Tuning the lattice parameter c of MgSiN2 (Pna2_1) by share of N replaced by Se

Using the unnamed code with HSE06, runs at several values of the share of N replaced by Se are made until the lattice parameter c of MgSiN2 (Pna2_1) is within 0.01 Å of 4.98 Å. Runs are available only at the following settings: 0, 3.12, 6.25 and 12.5 %.

Starting at 3.12 %, the calculation gives 5.02 Å. The value is above the target, and a single run cannot tell the direction. A second run at 12.5 % gives 5.15 Å. A linear estimate from the last two runs points to about 0.2 %. The run is made at 0 %, the nearest available setting, and yields 4.98 Å. This is close enough to 4.98 Å, so no further runs are needed.